Picking a crystal by its effective hole mass: a look at crystals that contain aluminium

Which of 13 crystals that contain aluminium has an effective hole mass of 2.887 mₑ, within 0.060 mₑ? To find out, we calculate the effective hole mass with PBEsol in VASP, one candidate at a time. The atomic positions and cell shapes come from an earlier relaxation with PBE.

We can start from earlier results, which give the following values of band gap for the candidates.

```
candidate   structure  band gap (eV)
Be2AlGa3O8         Pm            2.9
Al4AsP3          Amm2            1.2
AlGaSe3            Cc            1.2
Sc3Al2N5         Immm            0.5
Al3Ga2As5         R3m            0.8
Al5AsP4           R3m            1.2
Al3GaP4         P-43m            1.5
Al2Ga3InN6         Cm            1.6
Al4SbAsP2          Cm            0.7
AlBiSe3           R3c            1.0
Al6BiSb5        P-4m2            0.9
Y2ScAlO6        Fm-3m            2.5
ScAlGa2N4       P-42m            2.4
```

Among crystals that contain aluminium, a larger band gap has mostly gone together with a larger effective hole mass in earlier results. That helps decide which candidate to try.

Our first calculation, for ScAlGa2N4, gives 1.657 mₑ.

That is too low, so the next pick has a larger band gap: Be2AlGa3O8, at 2.9 eV. It gives 2.857 mₑ.

This is the crystal we were looking for.